Using PBEsol in GPAW, we look for the biaxial strain in the (001) plane at which ZnS (zinc blende) has a maximum zone-centre phonon frequency without LO shift of 284.59 cm⁻¹, give or take 0.40 cm⁻¹. In this workflow the setting can take the values -1, -0.5, 0, +0.5 and +1 % and nothing in between.

The search begins with a run at −1 %, which gives 287.83 cm⁻¹.

The first run used the setting at one end of the available range, and its result was too high. That leaves only the settings on one side, so the workflow moves on to 0 %, which gives 281.73 cm⁻¹.

Drawing a straight line through the last two results, we expect the target near −0.47 %. We run the closest available setting, −0.5 %, and get 284.83 cm⁻¹.

The result is within the tolerance, which ends the search.